Among 13 crystals that contain strontium, we look for one whose maximum zone-centre phonon frequency without LO shift equals 309.8 cm⁻¹, within 20.0 cm⁻¹, calculating one candidate after another with MACE-MPA-0+D3(BJ) in MACE.

For each candidate, earlier calculations supply the volume per atom, shown in the table that follows.

| candidate | volume per atom (Å³) |
|---|---|
| SrMnSeO6 (P312) | 12.828 |
| Sr2SnPbO6 (Fm-3m) | 14.574 |
| SrSn2PbO6 (Pmm2) | 13.803 |
| Sr2NbBiO6 (I4/m) | 15.067 |
| Sr2ZrSnO6 (I4/m) | 13.772 |
| BaSrTi2O6 (Pmm2) | 12.524 |
| Sr2ZrHfO6 (C2/m) | 13.934 |
| BaSrTi2O6 (Cm) | 12.558 |
| BaSr2Ti3O9 (P-3m1) | 12.310 |
| SrCa2Se3 (P-3m1) | 27.018 |
| BaSrHf2O6 (Imm2) | 14.190 |
| Sr2TaBiO6 (I4/m) | 14.983 |
| SrCa2Te3 (P-3m1) | 32.759 |

Earlier results for crystals that contain strontium show that those with a larger volume per atom mostly have a lower maximum zone-centre phonon frequency without LO shift. This guides the choice of the next candidate.

For the first candidate, Sr2ZrHfO6, the calculation yields a maximum zone-centre phonon frequency without LO shift of 781.2 cm⁻¹.

The result lies above the target. We move to a larger volume per atom and take SrCa2Se3 (27.018 Å³), which yields 254.3 cm⁻¹.

Too low, so we turn to Sr2NbBiO6, whose volume per atom of 15.067 Å³ is smaller. It gives 727.1 cm⁻¹.

No untried candidate has volume per atom between 15.067 Å³ and 27.018 Å³, which is where the results and the search rule place the wanted crystal. The search therefore ends here. The closest value comes from SrCa2Se3, with 254.3 cm⁻¹.